## Crystals that contain tantalum: selection of a candidate by formation energy

Calculations with LDA, performed in GPAW 26.7.0 for one candidate at a time, are used to find which of 14 crystals that contain tantalum has a formation energy of −3.10 eV/atom to within 0.10 eV/atom. The candidates and their mean nearest-neighbour distance, as known from earlier calculations, are given in the table below.

| candidate | mean nearest-neighbour distance (Å) |
|---|---|
| TaMoC2 (P-6m2) | 2.1841 |
| HfTa2C3 (Cmcm) | 2.2088 |
| TaSnS4 (P-6m2) | 2.5109 |
| Zr2TaC3 (I4/mmm) | 2.2341 |
| TaSi2 (I4/mmm) | 2.6544 |
| Ba2TaSbO6 (Fm-3m) | 2.1958 |
| ScTaO4 (I-4m2) | 1.9707 |
| TiTaCN (Pmm2) | 2.1730 |
| TaAlSi2O8 (I-4m2) | 1.6796 |
| TaNbN2 (P-6m2) | 2.1970 |
| TaNbW2 (Pmmm) | 2.7516 |
| TaNbMoC2 (R3m) | 2.1301 |
| TaPt (Pmma) | 2.7565 |
| ScTaSi2O8 (I-4m2) | 1.6961 |

For crystals that contain tantalum, earlier results indicate that the formation energy is mostly higher where the mean nearest-neighbour distance is larger. This trend is used to choose the next candidate.

For TaNbMoC2, the first candidate, the formation energy comes out as −0.51 eV/atom. This is too high, so a crystal with a smaller mean nearest-neighbour distance is taken next. The choice is TaAlSi2O8, with a mean nearest-neighbour distance of 1.6796 Å, and it gives −3.09 eV/atom. This result matches the target within the tolerance, so the crystal is the one being looked for. The search required two runs.